Problem: at which biaxial strain in the (11-20) plane does the mean nearest-neighbour distance of LiTaO3 (R3c) reach 1.9344 Å, within 0.0001 Å? Calculations with PET-OMAD-S+D3(BJ) in UPET answer this. Only the following settings are available: -2.4, -1.2, 0, +1.2 and +2.4 %.

To begin, 0 % is tried, giving 1.9318 Å. The value so far is too low. Since stretching a crystal usually moves its atoms apart, the next setting is +2.4 %, which gives 1.9347 Å. The runs at 0 % and +2.4 % bracket the target. A run at +1.2 %, between them, gives 1.9344 Å. That result is close enough to the target of 1.9344 Å, and the search stops after three runs.

All runs described above are listed below in the order in which they were made.

\begin{tabular}{lr}
\hline
strain (\%) & mean nearest-neighbour distance (Å) \\
\hline
0 & 1.9318 \\
2.4 & 1.9347 \\
1.2 & 1.9344 \\
\hline
\end{tabular}